The task: find the pressure that gives InAlN2 (R3m) a mean nearest-neighbour distance of 1.9712 Å, within 0.0010 Å. We use revPBE in GPAW. Only the settings 0, 1.5, 3 and 6 GPa are available for a run, and the search stays within them.

A first run at 0 GPa returns 1.9777 Å.
The current result is too high. Since pressure usually brings the atoms closer together, the next run moves to 3 GPa, which gives 1.9658 Å.
A linear estimate gives about 1.6 GPa. Since 1.5 GPa is the nearest available setting, we run it and get 1.9716 Å.
This meets the target of 1.9712 Å within the tolerance, after three runs in total.